### Finding the biaxial strain in the (0001) plane that sets the maximum atomic spin moment of TiCrCN (R3m)

Goal: the biaxial strain in the (0001) plane where TiCrCN (R3m)'s maximum atomic spin moment comes to 1.548 μB, within 0.040 μB. Calculations are done with WC in FLEUR. All structures had been relaxed with PBEsol first. That is a different method from the one used here. The choice of setting is limited to -2, -1, 0, +1 and +2 %.

At −1 %, the first run gives 1.245 μB.

This is too low. One run does not show which way to go. So a second run is made at 0 %. It gives 1.536 μB.

Result: 0 % gives 1.536 μB. This is close enough to 1.548 μB. In total, two runs were made.